The task is to find, among 12 films that contain selenium, a crystal whose electron affinity is 1.5 eV, allowing a deviation of 0.1 eV. We calculate the candidates one after another with HSE06@PBE in GPAW 26.7.0. It should be mentioned that the crystal structures were taken from an earlier relaxation with PBE.

For each candidate, the band gap is known from earlier calculations and is shown below.

```json
[
  {"candidate": "Zr2SeO3(010)", "crystal structure": "–", "film": "10 Å, Se at the surface", "band gap (eV)": 3.02},
  {"candidate": "Ca3Se2S(11-20)", "crystal structure": "P-6m2", "film": "6.1 Å", "band gap (eV)": 2.83},
  {"candidate": "ZnBeSe2(11-20)", "crystal structure": "P3m1", "film": "5.8 Å", "band gap (eV)": 3.40},
  {"candidate": "BaPbSeS(11-20)", "crystal structure": "R3m", "film": "4.5 Å", "band gap (eV)": 3.07},
  {"candidate": "ZnCdSeS(11-20)", "crystal structure": "P3m1", "film": "6.1 Å", "band gap (eV)": 2.85},
  {"candidate": "SnSeS(110)", "crystal structure": "Imma", "film": "5.4 Å", "band gap (eV)": 1.74},
  {"candidate": "Mg3Te2Se(10-10)", "crystal structure": "P6_3mc", "film": "7.8 Å", "band gap (eV)": 3.01},
  {"candidate": "MgZn2SeS2(100)", "crystal structure": "I-4m2", "film": "6.0 Å", "band gap (eV)": 3.16},
  {"candidate": "Ge2Sn2Te3Se(010)", "crystal structure": "Cm", "film": "8.6 Å", "band gap (eV)": 1.03},
  {"candidate": "Zn2CdSeS2(100)", "crystal structure": "Imm2", "film": "6.0 Å", "band gap (eV)": 2.84},
  {"candidate": "ZnSe(11-20)", "crystal structure": "wurtzite", "film": "8.1 Å", "band gap (eV)": 2.99},
  {"candidate": "CaSeO3(110)", "crystal structure": "Pnma", "film": "7.8 Å", "band gap (eV)": 5.57}
]
```

For films that contain selenium, earlier results suggest a simple rule: where the band gap is larger, the electron affinity is mostly smaller. We let this rule guide the search.

A first calculation is made for MgZn2SeS2(100). The result is 3.3 eV.

This is too high, so we next choose a crystal with a larger band gap: CaSeO3(110), whose band gap is 5.57 eV. It gives 1.5 eV.

Its value matches the target of 1.5 eV within the tolerance, so this crystal is the one we sought.